To find the biaxial strain in the (0001) plane at which the strain normal to the plane of GaInP2 (P3m1) comes to −0.3 % (within 0.1 %), I did a series of PET-OMat-S calculations with UPET. The setup allows runs at -1.5, -0.75, +0.75 and +1.5 %, but not at any other setting.

I started at −0.75 %, which gave 0.3 %.

With the current value too high, and given that a crystal that is stretched in a plane usually gets thinner across it, the sensible next step was +0.75 %. It produced −0.3 %. That was close enough, so the search ended after two runs.